Question: at which biaxial strain in the (001) plane does the density of Al2Ga2Sb3P (Pm) reach 4.49 g/cm³, within 0.01 g/cm³? The answer is obtained from MACE-MPA-0+D3(BJ) calculations in MACE. Calculations are available only at 0, +0.75, +1.5 and +2.25 %.

The first run, at 0 %, gives 4.62 g/cm³. It is known that stretching a crystal usually lowers its density. As the value so far is too high, the search continued with +1.5 %. The result was 4.53 g/cm³. A straight line through the last two runs reaches the target at about +2.17 %. The nearest available setting is +2.25 %, which gives 4.49 g/cm³. The deviation from the target 4.49 g/cm³ is within the tolerance, so the search stops here.